# A target band gap among crystals of space group C2

The target is a band gap of 4.69 eV, with a tolerance of 0.20 eV, and the candidates are 9 crystals of space group C2. Their band gap is calculated one by one with AM05 in SIESTA 5.4.2. Before these calculations, the structures were relaxed with a different method, PBEsol.

The table below lists the candidates together with their mean atomic mass, which is already known.

| candidate | mean atomic mass (u) |
|---|---|
| La4SeSO12 | 48 |
| Zr3Hf2AlN6 | 62 |
| Zr6Hf4VAlN12 | 63 |
| Sc2GeTe2Se2 | 82 |
| Si2CO6 | 18 |
| SiSnSe4 | 77 |
| Cd2Ge2Bi3P | 128 |
| ZrSi2O6 | 27 |
| Ga3In2As5 | 81 |

Earlier results suggest a useful rule for crystals of space group C2: where the mean atomic mass is higher, the band gap is mostly smaller. The search followed this rule in choosing candidates.

The first candidate is Zr3Hf2AlN6, and its band gap comes out as 0.00 eV. Since the result lies below the target, the next candidate should have a lower mean atomic mass. This is Si2CO6, with 18 u, and its calculation gives 6.26 eV. A straight line through the last two results puts the target at a mean atomic mass of about 29 u. Of the remaining candidates, ZrSi2O6 comes nearest, with 27 u, and it gives 5.33 eV. Since the result lies above the target, the next candidate should have a higher mean atomic mass. This is La4SeSO12, with 48 u, and its calculation gives 3.76 eV. After four runs, the search stops here. The mean atomic mass of the wanted crystal should lie between 27 u and 48 u, as follows from the results gathered so far and from the rule used to guide the search. No untried candidate has a mean atomic mass in this range, and the nearest value found was 5.33 eV for ZrSi2O6.